For GeSnO2 (P4/nmm), we look for the biaxial strain in the (001) plane at which the minimum direct gap comes to 1.78 eV within 0.01 eV. All runs use LDA and are done in CP2K. Runs can be done at -1.5, 0, +1.5 and +3 %, but not at any setting in between or beyond.

The search begins at 0 %, with a result of 1.87 eV. We are above the target, and with only one run we cannot say which way to go. Trying −1.5 % gives 1.94 eV.

A straight line through the last two runs reaches the target at about +1.9 %. The nearest available setting is +1.5 %, which gives 1.82 eV. From a straight line through the two latest results, the target should be reached at about +2.5 %. Running at +3 %, the nearest option, gives 1.78 eV. That is close enough to the target of 1.78 eV, so the search ends after four runs.